We ask at which shear strain between [001] and [110] the minimum direct gap of SiC (zinc blende) reaches 4.63 eV, within 0.02 eV. We answer this with r2SCAN calculations in Quantum ESPRESSO. The geometries come from an earlier relaxation with PBEsol. Calculations are available only at 0, +1.8, +3.6 and +5.4 %.

At 0 %, the first calculation yields 5.08 eV. A value that is too high results from the first, extreme setting. Only the settings on one side stay in play. +3.6 % follows and gives 4.80 eV.

A linear estimate places the target near +5.8 %. The closest available setting is +5.4 %. The run gives 4.63 eV. The search is complete after three runs, as this result lies within the tolerance.